The task is to pick, from 11 crystals of space group P-4m2, one with a minimum direct gap of 2.1 eV, allowing 0.1 eV either way. The minimum direct gap of each candidate is calculated with PBE in Quantum ESPRESSO, one at a time. Keep in mind that a different method, PBEsol, was used to relax the crystal structures before these calculations were done.

The mean atomic mass is already known for every candidate and is listed in the table below.

| candidate | mean atomic mass (u) |
|---|---|
| Cd4TeSeS2 | 90.04 |
| ZrTiS4 | 44.56 |
| Ga3InP4 | 55.99 |
| ZrTiO4 | 33.85 |
| LuNbO4 | 55.31 |
| Ga3InN4 | 47.50 |
| Ga3InAs4 | 77.96 |
| Al2GaIn3Sb6 | 99.89 |
| SiSnC2 | 42.70 |
| Al2SbAs | 62.66 |
| ZrSiO4 | 30.55 |

Among crystals of space group P-4m2, earlier results show that the minimum direct gap is mostly smaller when the mean atomic mass is higher. This guided which candidate we tried.

1. First we calculate Al2GaIn3Sb6, which gives 0.2 eV.
2. The result is below the target. Following the rule of thumb, we turn to a lower mean atomic mass and try LuNbO4 (55.31 u), which gives 2.2 eV.

With this result the crystal meets the requirement, and the search stops.